### Search among crystals that contain cadmium for a crystal with a given band gap

Which of 10 crystals that contain cadmium has a band gap of 0.860 eV within 0.060 eV? The band gap is calculated with PBE in CP2K, one candidate at a time. Structural relaxation was carried out beforehand with PBEsol. For all candidates, the mean atomic mass is known beforehand and listed below.

| candidate | structure | mean atomic mass (u) |
|---|---|---|
| ZnCdGe2O6 | R3 | 41.90 |
| CrCdTeS | P3m1 | 81.02 |
| Cd5HgTe3Se3 | Cm | 115.20 |
| MnCd2S3 | Imm2 | 62.66 |
| CdCuS2 | P3m1 | 60.02 |
| Zn3CdHgS5 | R3m | 66.94 |
| MgZn6CdO8 | Cm | 41.06 |
| MgZnCd2O4 | Pm | 47.31 |
| CdPbTe2 | Cm | 143.70 |
| Mg3Cd2O5 | Immm | 37.77 |

Earlier results for crystals that contain cadmium show that those with a higher mean atomic mass mostly have a smaller band gap, which guides the choice.

For the first candidate, CrCdTeS, the band gap is 0.000 eV. A lower mean atomic mass should raise the result, so Mg3Cd2O5 (37.77 u) is calculated next, giving 1.397 eV. From the last two results, a straight line suggests a mean atomic mass of about 54.40 u. CdCuS2, with 60.02 u, is nearest among the rest and gives 0.000 eV. The straight line through the last two results reaches the target near a mean atomic mass of 46.32 u. The nearest candidate left is MgZnCd2O4 (47.31 u), with 0.538 eV. A straight line through the last two points gives a mean atomic mass of about 39.70 u. We take MgZn6CdO8, whose mean atomic mass of 41.06 u is nearest among those left, and obtain 0.851 eV. It is thus the crystal sought, identified after five runs.